Calculations with UPET 0.3.1 at the PET-OMat-S level are applied to 12 crystals that contain bismuth, one at a time, to find a crystal whose elastic constant C11 is 226 GPa within 10 GPa.

The volume per atom of each candidate is known from earlier calculations and is listed in the following table.

| candidate | volume per atom (Å³) |
|---|---|
| GaFe3Bi (R-3m) | 15.6 |
| ZrCdBi2 (R-3m) | 28.7 |
| Cr2BiAsO6 (R3) | 12.6 |
| Mg2CdBi2 (P-3m1) | 29.7 |
| BaSrIn4Bi4 (P-3m1) | 38.6 |
| In3Bi2P (P3m1) | 35.4 |
| LaAl2BiO6 (R3) | 11.2 |
| GaCd6Bi (R-3m) | 25.1 |
| Mg4PbBi2P2 (P4/mmm) | 28.7 |
| Al2RuBiO6 (R3) | 10.8 |
| DyPtBi (half-Heusler) | 25.5 |
| Sc2TiBiO6 (R3) | 12.7 |

The choice of candidates was guided by earlier results for crystals that contain bismuth, in which a larger volume per atom is mostly accompanied by a lower elastic constant C11. Beginning with Mg4PbBi2P2, one obtains an elastic constant C11 of 51 GPa. The value lies below the target, which points to a candidate whose volume per atom is smaller. For Sc2TiBiO6, with 12.7 Å³, the result is 225 GPa. This crystal is therefore the one that was sought, and the search ended there.